To find the biaxial strain in the (111) plane that brings the minimum direct gap of Si (diamond) to 2.127 eV (within 0.030 eV), I ran a series of r2SCAN calculations with VASP. Only the following settings are available for the runs: 0, +1.5, +3 and +4.5 %.

The first run, at 0 %, gives 2.757 eV. Too high on the first try, and that try was already at one end of the range. So the remaining candidates all lie on one side, and the next run uses +1.5 %, giving 2.551 eV. Drawing a straight line through the last two points puts the target near +4.6 %. The closest setting I can use is +4.5 %, and it gives 2.141 eV. That is within the tolerance, so the search stops here.